# Strain normal to the plane of In2CuGeO6 (P-6m2) as a function of biaxial strain in the (0001) plane

Search log for In2CuGeO6 (P-6m2): which biaxial strain in the (0001) plane gives a strain normal to the plane of -3.0 %, with a tolerance of 0.3 %? Each point is an r2SCAN calculation in VASP. Runs can be done at -2.4, -1.2, +1.2 and +2.4 % only.

Starting point -2.4 % yields 2.9 %.

Current result is too high, and a crystal that is stretched in a plane usually gets thinner across it. That points to -1.2 %, which comes out at 1.5 %.

From the last two runs, a linear estimate gives roughly +2.7 %. The closest setting that can be run is +2.4 %, and it yields -2.8 %.

This meets the tolerance. Search finished.